This section searches 15 films that contain zinc for an ionisation energy of 6.33 eV, within 0.10 eV. Calculations are done individually with the unnamed plane-wave code, using r2SCAN+D3(BJ)-ATM. Values of band gap for each candidate, from earlier calculations, are listed below.

| candidate | crystal structure | film | band gap (eV) |
|---|---|---|---|
| BaZnF4(010) | Cmc2_1 | 14.6 Å | 5.4 |
| ZnHg2TeS2(100) | Imm2 | 8.6 Å | 1.5 |
| ZnHg2Te3(010) | – | 13 Å, Te at the surface | 0.9 |
| Mg4Zn3O7(001) | C2/m | 13.4 Å | 2.2 |
| Sr2ZnCu2S2O2(100) | I4/mmm | 7.9 Å | 1.2 |
| TiZnO3(10-11) | R-3 | 16.7 Å | 3.2 |
| ZnHg2Te2S(010) | – | 13 Å, S at the surface | 0.5 |
| Mg2ZnCd2S5(100) | Imm2 | 4.0 Å | 3.0 |
| ZnAlNO(100) | Pca2_1 | 11.0 Å | 2.2 |
| MgZnO2(11-20) | R-3m | 6.0 Å | 1.4 |
| Sr2ZnAsP(110) | Cmc2_1 | 16.3 Å | 1.0 |
| MgZn2O3(11-20) | P3m1 | 9.8 Å | 2.1 |
| Mg3Zn2O5(110) | I4/mmm | 6.4 Å | 2.8 |
| SrCaZn4P4(010) | C2/m | 4.0 Å | 1.9 |
| ZnAlPS(11-20) | R3m | 5.7 Å | 1.5 |

Earlier results show that ionisation energies of films that contain zinc mostly rise with their band gaps. The choice of candidates follows this.

The first candidate is ZnHg2Te3(010). Its ionisation energy comes out as 5.04 eV. The result falls short of the target. The next candidate has a larger band gap: Mg4Zn3O7(001) (2.2 eV), which gives 5.50 eV. Below target. Next is Mg2ZnCd2S5(100), with a larger band gap (3.0 eV). Result: 6.34 eV. The crystal therefore matches the target, and no further candidates are needed.